PBEsol calculations in VASP are used to find the pressure at which the density of VMoN2 (P4/mmm) equals 8.16 g/cm³ to within 0.02 g/cm³. Runs are available at 0, 5, 10, 15 and 20 GPa and at no other settings.

At 0 GPa, the starting point, the calculation yields 7.85 g/cm³.

The value obtained so far is too low. Since pressure raises the density, the next run uses 10 GPa, which gives 8.06 g/cm³.

Drawing a straight line through the last two points puts the target near 14.8 GPa. We run the closest available setting, 15 GPa, and obtain 8.17 g/cm³.

That is within the tolerance, and the search stops here, after three runs in total.